Finding the biaxial strain in the (0001) plane that gives Li4TaV2BiO12 (R3) a chosen density

Our task is to find the biaxial strain in the (0001) plane at which Li4TaV2BiO12 (R3) has a density of 5.630 g/cm³, within 0.010 g/cm³. Calculations with PBEsol, run in VASP, will answer it. Only the settings 0, +0.8, +1.6 and +2.4 % are open to calculation, and no values in between can be tried.

Starting at 0 %, we find 5.829 g/cm³.

So far the value is too high. Physics gives a clear hint here: stretching a crystal usually lowers its density. Following that hint, we move to +1.6 % and obtain 5.696 g/cm³.

A straight line through the last two runs reaches the target at about +2.39 %. The nearest setting available is +2.4 %, which gives 5.630 g/cm³.

The search is finished, since this value is close enough to 5.630 g/cm³. It took three runs.